This search fixes the pressure for which SiGe5 (P3m1) reaches a lattice parameter c of 9.7202 Å, give or take 0.0030 Å. Calculations: PBEsol, GPAW. The only settings we can calculate are 0, 0.5, 1 and 1.5 GPa.

We begin with 0 GPa, which yields 9.7611 Å.

We know that pressure usually shortens the lattice parameters. With the value too high, the next setting is 1 GPa, and it returns 9.7184 Å.

The result falls within the tolerance, and the search ends.

Between the runs, interpolation places exactly 9.7202 Å at roughly 0.958 GPa.